For Cs2KInI6 (Fm-3m), the aim is a mean nearest-neighbour distance of 3.236 Å within 0.003 Å, reached by varying the biaxial strain in the (001) plane. The runs use PBE in SIESTA 5.4.2. Runs can be carried out at -2.4, -1.2, 0, +1.2 and +2.4 %, and at no other setting.

The search begins at 0 %, where the result is 3.263 Å.

The value obtained so far is too high. Since stretching a crystal usually moves its atoms apart, the next run uses -2.4 %, which gives 3.214 Å.

By a linear estimate through the last two points, the target lies at about -1.3 %. The next run therefore uses -1.2 % and gives 3.238 Å.

This is within the tolerance, and the search ends after three runs.